Crystal selection by band gap among crystals that contain germanium

This search determines which of 16 crystals that contain germanium reaches a band gap of 3.64 eV within 0.20 eV. The band gap is obtained with MS2 in VASP, for one candidate per run. Structures used in these calculations had been relaxed with PBE. Each candidate is listed with its mean atomic mass, which does not need to be calculated.

```
candidate           mean atomic mass (u)
ZrHfGe2O8 (I-4)                       45
Si9Ge (R3m)                           33
YAlGe (I4_1md)                        63
GeSnO4 (Pmn2_1)                       43
Zn2GeSnO6 (R3)                        42
Hf2SiGeO8 (I-4)                       49
Ca2CdGe (Fmmm)                        66
Ti2GePbO6 (I4mm)                      47
Pd2Ru2Si3Ge (Pm)                      71
YTaSiGeO8 (I-4m2)                     42
Pt2SiGe (P2_1/m)                     123
Pd2SiGe (P2_1/m)                      78
Ge11C (Cm)                            68
Co2Ni2Si3Ge (P1)                      49
SiGeN2O (P1)                          29
HfTiSiGeO8 (I-4m2)                    38
```

Earlier results for crystals that contain germanium show that those with a higher mean atomic mass mostly have a smaller band gap. This guides the choice of candidates. The search begins with Ge11C, which gives 0.00 eV. To raise the result, SiGeN2O is chosen, whose mean atomic mass is lower (29 u). Its value is 3.83 eV. This crystal is the one sought, and the search ends.